Goal: find the pressure at which NiAs (NiAs type) has a minimum optical phonon frequency of 118.83 cm⁻¹ (±1.00 cm⁻¹). All runs used PBE in VASP 6.6.1. Runs are only available at 0, 2.5, 5 and 10 GPa.

A first run at 10 GPa gives 129.07 cm⁻¹. The value from the first run, at the edge of the available settings, is too high. That leaves one direction only, and 2.5 GPa gives 113.65 cm⁻¹.

A straight line through the last two runs reaches the target at about 5.0 GPa. The nearest available setting is 5 GPa, which gives 118.82 cm⁻¹. Close enough to 118.83 cm⁻¹, so that ends the search after three runs.